We want the pressure at which ZnPbSeS (P3m1) has a mean nearest-neighbour distance of 2.534 Å, give or take 0.006 Å. I used WC in SIESTA to find it. The settings available to me are 0, 2, 4 and 6 GPa, and nothing in between.

At 2 GPa, the first result is 2.518 Å. The current value is too low. The relevant fact here is that pressure usually brings the atoms closer together. Following it, the next setting is 0 GPa. That run gives 2.548 Å. The search ends without a match. The results for 0 GPa and 2 GPa bracket 2.534 Å, and there is no setting between these two. Still, neither is close enough. I would report 0 GPa, which gives 2.548 Å and is the closer of the two. A linear estimate puts the crossing at about 0.9 GPa.